The aim here is to find the biaxial strain in the (100) plane at which AgCNO (Cmcm) attains a band gap of 1.758 eV, to within 0.010 eV. The answer comes from calculations with rVV10, run in the unnamed plane-wave code. Within this study, a crystal can be computed at -2, -1, 0, +1 and +2 % only.

An initial run is made at -2 %, and it gives 1.978 eV. With the extreme setting of the first run giving too high a result, every remaining candidate lay on a single side of it. Of these, -1 % was tried next, and the calculation returned 1.931 eV. The two latest results, joined by a straight line, suggest about +2.7 %. At +2 %, the closest available value, the calculation gives 1.758 eV. That is close enough to the target of 1.758 eV, so the search stops after three runs.